Here the goal is a mean nearest-neighbour distance of 2.569 Å for Ta5Si3 (I4/mcm), to within 0.001 Å, by adjusting the biaxial strain in the (001) plane. I did the calculations with SevenNet-l3i5 in SevenNet 0.13.0. Keep in mind that I can only compute at -1, -0.5, 0, +0.5 and +1 %.

First I tried 0 %. That gives 2.573 Å.

The result so far is too high, and stretching a crystal usually moves its atoms apart. That points to -0.5 %, and the run there gave 2.567 Å.

I ended up bracketing 2.569 Å between -0.5 % and 0 %. These are adjacent settings and neither gets within the tolerance. Of the two, -0.5 % comes closest at 2.567 Å, and linear interpolation puts the target at about -0.33 %.